## Finding a target density among crystals that contain oxygen

Which of 13 crystals that contain oxygen has a density of 3.522 g/cm³, within 0.200 g/cm³? We calculate the density with MACE-MPA-0 in MACE, one candidate at a time. The mean atomic mass of each candidate, known beforehand, appears below.

<table>
<tr><th>candidate</th><th>structure</th><th>mean atomic mass (u)</th></tr>
<tr><td>NaAlO2</td><td>R-3m</td><td>20.5</td></tr>
<tr><td>Y2NbBiO7</td><td>Imma</td><td>53.8</td></tr>
<tr><td>Ti3GeO8</td><td>P3m1</td><td>28.7</td></tr>
<tr><td>CrBi2O6</td><td>I-42m</td><td>62.9</td></tr>
<tr><td>CaLaBi2O6</td><td>Fm-3m</td><td>69.3</td></tr>
<tr><td>MgCu2O3</td><td>Pmmn</td><td>33.2</td></tr>
<tr><td>BaNbAl2O6</td><td>I-42m</td><td>38.0</td></tr>
<tr><td>LiMg6MnO8</td><td>P4/mmm</td><td>21.0</td></tr>
<tr><td>ScInSeO2</td><td>P2/m</td><td>54.1</td></tr>
<tr><td>HfSiO4</td><td>Pmn2_1</td><td>45.1</td></tr>
<tr><td>LuScAlInO6</td><td>R3</td><td>45.8</td></tr>
<tr><td>Bi4AsBrO4</td><td>C2/m</td><td>105.5</td></tr>
<tr><td>LaYH2O2</td><td>P4/nmm</td><td>43.6</td></tr>
</table>

Earlier results for crystals that contain oxygen show a trend: the mean atomic masses and densities mostly rise together. This trend steers the choice of the next candidate.

The first candidate is Bi4AsBrO4, with a density of 8.754 g/cm³. Since the value is too high, we choose BaNbAl2O6, whose mean atomic mass is lower at 38.0 u. Its result is 5.697 g/cm³. That is too high, so the next candidate has a lower mean atomic mass: NaAlO2, at 20.5 u. It gives 3.472 g/cm³. That is within the tolerance, so this crystal is the one sought. The search stops here.